# Screening crystals that contain arsenic for a target band gap

Target: a band gap of 1.0 eV, within 0.1 eV, among 13 crystals that contain arsenic. Candidates are calculated one at a time with HSE06 in the unnamed plane-wave code. Candidates, with mean atomic mass as already known:

```
candidate,structure,mean atomic mass (u)
GaIn2SbAs2,P3m1,95.16
B4As3P,Cm,37.37
Cu3AsSe2S2,Cmm2,60.95
Ta2V2Si4As3P,I4mm,69.32
B2AsN,P-4m2,27.64
Ga2AsN,Cm,57.09
AlB2SbAs2,P3m1,53.37
Al2B4Sb2AsP3,Cm,42.38
Al2InSb2As,P3m1,81.20
Mo3As2P,P-62c,78.11
Al4In2Sb4AsP,Cm,77.54
AsNO,I2_12_12_1,34.98
CdSiAs2,I-42d,72.58
```

Earlier results for crystals that contain arsenic show that those with a higher mean atomic mass mostly have a smaller band gap. This guides the choice of candidates. First candidate: Al4In2Sb4AsP. Its band gap is 0.4 eV. The value is too low. Ta2V2Si4As3P, with a lower mean atomic mass of 69.32 u, comes next and gives 0.0 eV. For Ta2V2Si4As3P the result moved the wrong way. This shows that mean atomic mass alone does not determine the outcome. The search continues. To bring the value up, I turned to a crystal with a lower mean atomic mass. That was AlB2SbAs2, at 53.37 u, which gave 1.0 eV. This crystal matches the target of 1.0 eV. The search ends after three runs.